The biaxial strain in the (0001) plane at which the mean nearest-neighbour distance of Cd2TeS (P3m1) reaches 2.606 Å, within 0.001 Å, is sought by calculations with PBEsol in VASP. Calculations can be carried out at -0.75, 0, +0.75 and +1.5 % and at no other settings.

The initial calculation is performed at 0 % and yields 2.600 Å.

Because stretching a crystal usually moves its atoms apart, and the value so far is too low, the search was moved to +1.5 %. A value of 2.612 Å was found.

A straight-line estimate through the last two points gives about +0.75 %. The nearest available setting is +0.75 %, and it yields 2.606 Å.

This is within the tolerance, and the search ends after three runs.

The table below lists every run described above, in the order performed.

| strain (%) | mean nearest-neighbour distance (Å) |
|---|---|
| 0 | 2.600 |
| 1.5 | 2.612 |
| 0.75 | 2.606 |